### Screening crystals that contain zinc for a given band gap

The aim is to find, among 11 crystals that contain zinc, one with a band gap of 2.4 eV, within 0.1 eV. Candidates are calculated one after the other with r2SCAN in VASP. Before these calculations, all structures had been relaxed with LDA. Candidates, with their mean atomic mass as already known:

```json
[
  {"candidate": "Zn4CdSe2S3", "structure": "R3m", "mean atomic mass (u)": 62.81},
  {"candidate": "MgZnSe2", "structure": "R3m", "mean atomic mass (u)": 61.91},
  {"candidate": "LiZnSb", "structure": "P6_3mc", "mean atomic mass (u)": 64.69},
  {"candidate": "Mg2ZnHg3Te6", "structure": "Cm", "mean atomic mass (u)": 123.45},
  {"candidate": "Zn4Si3GeAs8", "structure": "P-4", "mean atomic mass (u)": 63.61},
  {"candidate": "ZnPtSb2", "structure": "P-3m1", "mean atomic mass (u)": 126.00},
  {"candidate": "MgZn4CdS6", "structure": "R3m", "mean atomic mass (u)": 49.22},
  {"candidate": "MgZnO2", "structure": "R-3m", "mean atomic mass (u)": 30.42},
  {"candidate": "MgZn4S5", "structure": "R3m", "mean atomic mass (u)": 44.61},
  {"candidate": "MgZnO2", "structure": "Fd-3m", "mean atomic mass (u)": 30.42},
  {"candidate": "ZnS", "structure": "P6_3mc", "mean atomic mass (u)": 48.72}
]
```

The choice of the next candidate follows a trend from earlier results for crystals that contain zinc: where the mean atomic mass is higher, the band gap is mostly smaller.

The first candidate is ZnS. Its band gap comes out as 3.0 eV. Above target, so the next candidate is Zn4Si3GeAs8, with a higher mean atomic mass of 63.61 u. It gives 1.1 eV. Linear estimate from the last two results: a mean atomic mass of about 53.42 u. The closest remaining candidate is MgZn4CdS6, at 49.22 u. Result: 2.4 eV. This crystal is the one sought, and the search stops after three runs.